Finding the pressure that gives TiRuO4 (P2_1/c) the wanted mean nearest-neighbour distance

I looked for the pressure that brings the mean nearest-neighbour distance of TiRuO4 (P2_1/c) to 2.0002 Å, within 0.0010 Å, using MACE-MPA-0 in MACE. Keep in mind that runs are only possible at 0, 2.5, 5 and 10 GPa, so the answer has to be one of those settings.

The first run, at 0 GPa, gives 2.0063 Å.

The value so far is too high. Since pressure usually brings the atoms closer together, the next setting to try is 2.5 GPa, which gave 2.0007 Å. Good enough, as it's inside the tolerance, and the search ends there.